## Search over biaxial strain in the (001) plane for the volume per atom of LaAs (rock salt)

This search looks for the biaxial strain in the (001) plane at which the volume per atom of LaAs (rock salt) comes to 29.7 Å³, to within 0.1 Å³. vdW-DF-cx calculations, run in SIESTA. Only 0, +1.5, +3 and +4.5 % are open for calculation.

The first calculation, at 0 %, returns 29.0 Å³. As stretching a crystal usually gives it more volume, a value that is too low calls for a step toward +3 %. That run gives 30.6 Å³.

Drawing a line through the last two results gives about +1.3 %. At +1.5 % the result is 29.8 Å³. The target is met within tolerance after three runs. No further runs.